Here the question was which of 8 crystals of space group Pna2_1 reaches a lattice parameter b of 6.7186 Å, to within 0.0300 Å. The candidates were done one after another with PET-MAD-S 1.6+D3(BJ) in UPET.

The table below gives the mean atomic mass of each candidate, which was known in advance.

| candidate | mean atomic mass (u) |
|---|---|
| InAgS2 | 71.70 |
| ZnSiN2 | 30.37 |
| ScInN2 | 46.95 |
| ZnGeN2 | 41.51 |
| MgSiN2 | 20.10 |
| ZnSnN2 | 53.03 |
| InAlN2 | 42.45 |
| ScAlN2 | 24.99 |

For crystals of space group Pna2_1, earlier results suggest a trend: the mean atomic mass and the lattice parameter b tend to rise together, so those with a higher mean atomic mass mostly have a larger lattice parameter b. This guides which one to pick. Starting with MgSiN2, the calculated lattice parameter b is 6.4316 Å. This is less than the target, which points toward a higher mean atomic mass. ScAlN2, with 24.99 u, gives 6.7376 Å. That is close enough to 6.7186 Å, so the search stops with this crystal.